Among 12 films that contain bismuth, we search for one whose band gap equals 1.66 eV to within 0.07 eV. Each candidate is calculated in turn with PBE in the unnamed code. The mean nearest-neighbour distance of every candidate is already known from earlier calculations and is collected below.

```
candidate          crystal structure    film  mean nearest-neighbour distance (Å)
RuBiO3(11-20)                    R3c   8.7 Å                                 2.06
GaBi(100)                     P4/nmm   4.7 Å                                 3.04
NaBi(101)                     P4/mmm  14.1 Å                                 3.31
Al4BiSbAs2(11-20)                R3m   8.5 Å                                 2.53
Na3BiO4(100)                   I-42m   5.2 Å                                 2.09
Na6BiSb(11-20)                 P-6m2  10.9 Å                                 3.12
CuAuSn4Bi4(100)                   C2   6.6 Å                                 2.72
Li2NbBiO6(11-20)                 R-3  10.5 Å                                 1.96
Ga2BiSb(11-20)                   R3m   4.5 Å                                 2.68
BiSb2I2Br(100)                  P2_1   8.7 Å                                 2.84
LuScPt2Bi2(11-20)                R3m   7.0 Å                                 2.78
AlBiO3(11-20)                    R3c   8.1 Å                                 1.93
```

Among films that contain bismuth, a larger mean nearest-neighbour distance has mostly gone together with a smaller band gap in earlier results, and the search makes use of this.

1. We begin with Ga2BiSb(11-20), for which the calculation gives 0.77 eV.
2. Since the value is too low, we move to a crystal with a smaller mean nearest-neighbour distance, namely Na3BiO4(100) at 2.09 Å. Its result is 1.65 eV.

The search thus ends with this crystal, which matches the target of 1.66 eV within the tolerance. In total it took two runs.